### Screening of crystals of space group P4/mmm that contain platinum for a target transverse speed of sound

The target is a transverse speed of sound of 2.16 km/s, with a tolerance of 0.04 km/s, and the candidates are 10 crystals of space group P4/mmm that contain platinum. Their transverse speed of sound is calculated individually with MACE-MPA-0 in MACE.

Values of the mean nearest-neighbour distance are available for every candidate from prior calculations. They are given in the table.

```
candidate,mean nearest-neighbour distance (Å)
FeCoNiPt,2.551
Al4CoNi2Pt,2.515
LiInPt2,2.798
Fe5Co4Pt,2.490
Nb2PtRu,2.796
Fe2NiCuPt4,2.664
InCuPt2,2.790
CuPt,2.663
YPtSn2,3.136
Fe2Ni3Pt,2.539
```

Within crystals of space group P4/mmm that contain platinum, those with a larger mean nearest-neighbour distance have in earlier results mostly shown a lower transverse speed of sound. The next candidate is chosen with this in mind. The search begins with Al4CoNi2Pt. Its transverse speed of sound is 2.91 km/s. The value lies above the target. Choosing a larger mean nearest-neighbour distance, the next candidate is Nb2PtRu at 2.796 Å, giving 2.29 km/s. A straight line through the two latest results reaches the target at a mean nearest-neighbour distance near 2.855 Å. With 2.798 Å, LiInPt2 is the nearest remaining candidate and gives 2.02 km/s. The three runs made did not yield the wanted crystal. Its mean nearest-neighbour distance is expected to lie between 2.796 Å and 2.798 Å, an estimate based on the results so far and on the rule that directed the search. Every untried candidate lies outside this interval. The closest value obtained was 2.29 km/s, for Nb2PtRu.